Calculations with HSE06 in VASP 6.6.1 are made for one candidate at a time, to find which of 12 crystals that contain fluorine has a band gap of 3.89 eV within 0.20 eV. Relaxation of the structures had been carried out beforehand with PBEsol.

Known values of the mean atomic mass are given for all candidates in the following table.

\begin{tabular}{lrr}
\hline
candidate & structure & mean atomic mass (u) \\
\hline
SrCdF4 & P4/mmm & 46.0 \\
SrZnSbF & P4/nmm & 73.4 \\
CaBrF & P4/nmm & 46.3 \\
CsRbNiF6 & F-43m & 43.5 \\
LiAsF6 & R-3 & 24.5 \\
Cs2IF & P4/mbm & 102.9 \\
PbBrF & P4/nmm & 102.0 \\
HfSnN2F2 & P-4m2 & 60.5 \\
Cd2HgF6 & Immm & 59.9 \\
K2ClF & P4/mmm & 33.2 \\
CaIF & P4/nmm & 62.0 \\
CuF & wurtzite & 41.3 \\
\hline
\end{tabular}

It is known from earlier results for crystals that contain fluorine that the band gap is mostly smaller when the mean atomic mass is higher. The search is directed accordingly. The search starts with K2ClF, giving 6.96 eV. Since the target has been exceeded, SrZnSbF is chosen for its higher mean atomic mass of 73.4 u, and it gives 0.64 eV. Linear estimation from the last two results gives a mean atomic mass of about 52.7 u. The nearest remaining candidate, CaBrF (46.3 u), is calculated and gives 6.62 eV. A straight line through the last two results places the target at a mean atomic mass of about 58.7 u. Of the remaining candidates, Cd2HgF6 comes nearest (59.9 u) and gives 4.01 eV. This crystal is therefore the one sought, and the search is ended.